# Which of the point defects in crystals that contain sulfur has the target change in volume per atom?

We look for a crystal with a change in volume per atom of −6.88 %, give or take 0.30 %, among 11 point defects in crystals that contain sulfur. The change in volume per atom is computed for one candidate after another, with PET-OMat-S+D3(BJ) in UPET 0.3.1. Earlier calculations give the distance to the site's neighbours of each candidate, listed below.

```
candidate	crystal structure	defect	mean distance to neighbours (Å)
Hg3TeS2	P3m1	In-doped, cell of 24 atoms	2.6138
Sn2SeS3	P3m1	16.7% I	3.0892
Rb2MnS2	Ibam	Cu-doped, cell of 30 atoms	2.4017
GaS	R-3m	25% C	2.1799
PtSnS	P2_13	25% I	2.7226
Mo4TeSe3S4	P3m1	In-doped, cell of 36 atoms	2.7824
Mo2SeS3	P-3m1	P-doped, cell of 36 atoms	2.4307
WSeS	P-6m2	Sb-doped, cell of 36 atoms	2.7317
Hf3Se2S4	P-3m1	6.25% As	2.6716
WMoSe3S	P3m1	I-doped, cell of 24 atoms	2.7540
GaInS2	P-6m2	6.25% Br	2.7634
```

To pick the next candidate, it helps that in earlier results for point defects in crystals that contain sulfur, those with a larger distance to the site's neighbours mostly had a larger change in volume per atom.

We start with P-doped Mo2SeS3, which gives a change in volume per atom of −0.29 %.

The result is too high, so the next distance to the site's neighbours should be smaller. GaS with 25% C has 2.1799 Å. It gives −6.90 %.

That matches the target of −6.88 %, and the search ends after two runs.